This entry finds the biaxial strain in the (0001) plane at which the strain normal to the plane of Ti2TeSe3 (P3m1) reaches 1.0 %, within 0.1 %. Calculations with PBE+D3(BJ) in VASP supply each value. Only the settings -1, -0.5, +0.5 and +1 % are available for this search.

The initial setting is +0.5 %, and the result is -0.4 %. The current value is too low. It is known that a crystal that is stretched in a plane usually gets thinner across it. This points the search to -1 %, and the run there gives 1.0 %. This meets the target of 1.0 % within the tolerance, so no further run follows.